**Determination of the biaxial strain in the (001) plane at which Cs3CoBr5 (I4/mcm) attains a specified in-plane stress**

This entry documents a search for the biaxial strain in the (001) plane at which Cs3CoBr5 (I4/mcm) attains an in-plane stress of 0.148 GPa (tolerance 0.020 GPa), using SevenNet-0 in SevenNet. The search is restricted to the computed settings, namely -2, -1, +1 and +2 %.

The search begins at −1 %, where the result is −0.125 GPa.

As more stretching needs more tensile stress, and the value obtained so far was too low, the search continued with +1 %. The result was 0.144 GPa.

The result is close enough to 0.148 GPa, so no further runs are needed. The search took two runs.